We want to find the share of Ge replaced by Sn at which the lattice parameter a of GeS2 (P4_2/nmc) reaches 3.7659 Å, within 0.0100 Å. To answer this, we run calculations with PBE+D3(BJ) in the unnamed plane-wave code. We can only run the calculations at 0, 25, 50, 75 and 100 %.

At 0 %, our first run yields 3.4860 Å. I start at one end of the range, and the result falls short. This leaves settings on one side only. With 50 %, the value becomes 3.6279 Å. Drawing a straight line through the last two results, we place the target at about 99 %. At 100 %, the nearest setting we can use, the result is 3.7703 Å. The search stops here, with three runs in total, because this value matches 3.7659 Å closely enough.